I need the pressure at which KNaNiF4 (I4mm) has a band gap of 3.372 eV, with a tolerance of 0.009 eV. To find it I ran r2SCAN calculations in VASP 6.6.1 at several settings. All structures used here had already been relaxed with PBE. For this check, calculations are possible at 0, 2.5, 5 and 7.5 GPa only, and I cannot add intermediate settings.

Starting point: 0 GPa, with a result of 3.299 eV. I began at one end of the available settings. The value was too low, so the only settings left to try were on one side, and I continued with 2.5 GPa. It gave 3.368 eV. This is close enough to the target of 3.372 eV, and the search ends after two runs.